The target is a minimum direct gap of 1.86 eV for WMoS4 (P-6m2), with a tolerance of 0.04 eV. The setting varied is the biaxial strain in the (0001) plane. Each run uses r2SCAN in VASP. The crystal structures were relaxed beforehand with PBE+D3(BJ). The set of possible settings was limited to -3, -1.5, 0, +1.5 and +3 %.

At +3 %, the calculation yields 1.34 eV.
Since the first setting lies at one end of the range, a result that is too low leaves only one side open. The search moves to 0 %. This run gives 1.66 eV.
A linear estimate from the last two points puts the target near −1.9 %. We run at −1.5 %, the closest setting available. The result is 1.86 eV.
The result is within the tolerance. No further runs are needed.